The aim is to find the share of Na replaced by Li at which NaCl (rock salt) has a mean nearest-neighbour distance of 2.629 Å, to within 0.010 Å. Calculations use r2SCAN in VASP. The available settings are 0, 25, 50, 75 and 100 %. No other settings can be run.

At 50 %, the first run gives 2.692 Å.
This is too high. One run does not show which way to go, so a second run is made at 0 %. It gives 2.792 Å.
A linear estimate from the last two runs puts the target near 82 %. We run at 75 %, the closest setting, and get 2.624 Å.
This value is within the tolerance of the target. The search took three runs in total.